## Finding the biaxial strain in its plane that gives TaS2 (single layer) a chosen mean nearest-neighbour distance

The question here is at which biaxial strain in its plane the mean nearest-neighbour distance of TaS2 (single layer) reaches 2.4841 Å, within 0.0007 Å. We answer it with CHGNet 0.3.0 calculations in the chgnet package. Keep in mind that runs are possible only at -1.6, -0.8, 0, +0.8 and +1.6 %, and at no other setting.

We begin at 0 %, which gives 2.4822 Å. The result is too low. It helps to recall that stretching a crystal usually moves its atoms apart. Following that, we try +1.6 %, which gives 2.4881 Å. From the last two runs, a linear estimate says about +0.52 %. We go to +0.8 %, as close as we can get, and the result is 2.4840 Å. Close enough, so no further runs are needed.